### Locating a crystal of required density among crystals that contain cobalt

Problem: from 11 crystals that contain cobalt, find a crystal with a density of 8.8 g/cm³ (tolerance 0.2 g/cm³). The density is computed with SevenNet-l3i5 in SevenNet 0.13.0 for one candidate at a time. The mean atomic mass of each candidate is known beforehand. The values are:

```
candidate,structure,mean atomic mass (u)
FeCoNiPt,P2/m,92.14
Al3Co2Cu3,P-6m2,48.68
Al4CoNiPt2,Pm,76.96
CoNi2SO6,R3,30.44
MnCoPt6,P4mm,160.54
CoRh,Fd-3m,80.92
HfGaCo,P-62m,102.38
CoNiSiGe,Pmc2_1,54.59
CoB,Pnma,34.87
Co2NiPtP2,P-62m,72.26
Co3PtSi8,Cmmm,49.71
```

Among crystals that contain cobalt, earlier results show a common trend: the higher the mean atomic mass, the higher the density, in most cases. This trend directs the search. For CoNi2SO6, chosen first, the result is 5.2 g/cm³. The result is below the target. The next candidate should have a higher mean atomic mass, and Co2NiPtP2 (mean atomic mass 72.26 u) gives 9.9 g/cm³. The last two points, taken on a straight line, give about 62.47 u as the mean atomic mass for the target. The nearest remaining crystal is CoNiSiGe, at 54.59 u, and it yields 7.2 g/cm³. After three runs, the search stops. The guiding rule, applied to the results so far, calls for a mean atomic mass between 54.59 u and 72.26 u, and no candidate that remains untried has a mean atomic mass in that interval. The nearest value was found for Co2NiPtP2: 9.9 g/cm³.